Task: among 10 crystals of three elements, identify one whose minimum direct gap is 4.173 eV to within 0.100 eV. The minimum direct gap is obtained with LAK calculations in VASP, one crystal at a time. The crystal structures had previously been relaxed with PBEsol.

The mean atomic mass, already known for each candidate, is listed below.

```
candidate        mean atomic mass (u)
Pb7Se3S4 (R-3m)                129.68
MgSO4 (Cmcm)                    20.06
Zn6TeS5 (P3m1)                  56.68
Y2Sc3N5 (R-3m)                  38.27
AlCuCl4 (Cmmm)                  38.72
LiGaO2 (Pna2_1)                 27.17
CaPt3O6 (Cmmm)                  72.13
Cd2SeS (P6_3mc)                 83.96
ZrHfO4 (P2_1/c)                 55.62
ZrSi4C5 (R3m)                   26.36
```

Earlier results suggest that, for crystals of three elements, a higher mean atomic mass usually comes with a smaller minimum direct gap, so we choose accordingly.

We begin with Zn6TeS5, which gives 1.000 eV.

Too low. We therefore take MgSO4, whose mean atomic mass is lower (20.06 u), and obtain 6.609 eV.

A linear estimate from the last two results gives a mean atomic mass of roughly 35.96 u. The closest remaining candidate is Y2Sc3N5, at 38.27 u, which gives 1.254 eV.

The linear estimate for the mean atomic mass is about 28.34 u. The nearest candidate left is LiGaO2 (27.17 u), giving 4.145 eV.

That matches the target within the tolerance, and the search is complete after four runs.